At which biaxial strain in the (100) plane does the band gap of SrZrAl6O12 (C2) reach 5.46 eV, within 0.02 eV? HSE06@PBE calculations in GPAW 26.7.0 answer this. The structures come from a prior relaxation with PBE. Runs are possible at -3, -2, -1 and 0 %, and at no other setting.

At 0 %, the first calculation yields 5.31 eV.
We start at the end of the available settings, and the value comes out too low. The remaining settings all lie on one side, so we take −2 % next and find 5.59 eV.
The last two runs, joined by a straight line, reach the target near −1.1 %. The run at −1 %, the nearest setting, returns 5.45 eV.
That is close enough to the target 5.46 eV, and the search ends. It takes three runs in total.